To determine the pressure at which Hg3AsSe4I (P6_3mc) attains a lattice parameter c of 9.2550 Å, within 0.0500 Å, a series of PET-MAD-S 1.6+D3(BJ) calculations was carried out in UPET. Calculations are available only at 0, 1.5, 3 and 4.5 GPa, so the search is confined to these settings.

The search begins at 0 GPa, where the value is 9.9564 Å.

It is known that pressure usually shortens the lattice parameters. As the result so far was too high, the search continued with 1.5 GPa, yielding 9.5414 Å.

The straight line connecting the two latest results crosses the target at about 2.5 GPa, and the nearest available choice, 3 GPa, gives 9.2510 Å.

This is close enough to the target of 9.2550 Å, and the search ended after three runs.